**Screening films that contain sulfur for a target ionisation energy**

Which of 11 films that contain sulfur has an ionisation energy of 6.20 eV (tolerance 0.06 eV)? Candidates are evaluated sequentially with PBEsol in VASP.

From earlier calculations, the candidates have the following mean nearest-neighbour distances:

| candidate | crystal structure | film | mean nearest-neighbour distance (Å) |
|---|---|---|---|
| CdPbSeS(11-20) | R3m | 4.0 Å | 2.577 |
| InAgS2(110) | I-42d | 6.2 Å | 2.426 |
| KGdS2(11-20) | R-3m | 8.1 Å | 2.754 |
| Mg3Se2S(010) | Cmc2_1 | 3.6 Å | 2.408 |
| MgCdSeS(11-20) | – | 8 Å, Se at the surface | 2.461 |
| Sn2SeS(100) | Pmn2_1 | 4.1 Å | 2.664 |
| PbSnS2(110) | P4/mmm | 8.7 Å | 2.801 |
| MgCd3Se2S2(010) | Cm | 10.5 Å | 2.488 |
| Na3SbS4(001) | I-43m | 17.8 Å | 2.558 |
| Cd5SeS4(100) | Imm2 | 6.2 Å | 2.487 |
| Na3PS3O(001) | – | 14 Å, O at the surface | 2.240 |

The selection is guided by earlier results for films that contain sulfur: in these, the ionisation energy mostly falls as the mean nearest-neighbour distance rises.

The first candidate, MgCd3Se2S2(010), gives an ionisation energy of 5.96 eV.

The value falls short of the target. MgCdSeS(11-20), whose mean nearest-neighbour distance is smaller at 2.461 Å, is calculated next. It gives 6.00 eV.

The result is too low. Next is a crystal with a smaller mean nearest-neighbour distance: Mg3Se2S(010), with 2.408 Å. It gives 6.24 eV.

The crystal therefore matches the target of 6.20 eV within tolerance, after three runs.